Among 11 crystals of three elements, we look for one whose elastic constant C11 comes to 453 GPa, with a tolerance of 20 GPa. We compute the elastic constant C11 candidate by candidate, using PBEsol in the unnamed code.

The table below lists the volume per atom for each candidate, taken from earlier calculations.

| candidate | volume per atom (Å³) |
|---|---|
| Pb2ClF3 (R3m) | 20.57 |
| ZnAl2O4 (spinel) | 9.46 |
| Sc2BiP (P6_3/mmc) | 21.65 |
| HfTaCu2 (P-6m2) | 15.69 |
| TiMo2N (P4/nmm) | 12.53 |
| TiTaN2 (P-3m1) | 10.13 |
| TiAlRu (I4mm) | 14.45 |
| AgSbS2 (R3m) | 22.82 |
| LaAlGa (P-6m2) | 23.78 |
| Hf2TiC3 (I4/mmm) | 11.52 |
| CuInS2 (I-42d) | 20.75 |

The choice follows a trend from earlier results. In crystals of three elements, the elastic constant C11 is mostly lower when the volume per atom is larger.

1. Our first calculation treats TiTaN2 and gives an elastic constant C11 of 559 GPa.
2. Because the result is too high, we move to a larger volume per atom and choose TiAlRu (14.45 Å³). Its result is 281 GPa.
3. The last two results suggest, by a straight line, a volume per atom of about 11.78 Å³ for the target. Among the candidates left, Hf2TiC3 (11.52 Å³) is nearest, and its result is 493 GPa.
4. From a linear estimate based on the last two results, we expect the target near a volume per atom of 12.07 Å³. The nearest remaining candidate is TiMo2N, at 12.53 Å³, which yields 449 GPa.

This matches 453 GPa within the tolerance, so the search ends here after four runs.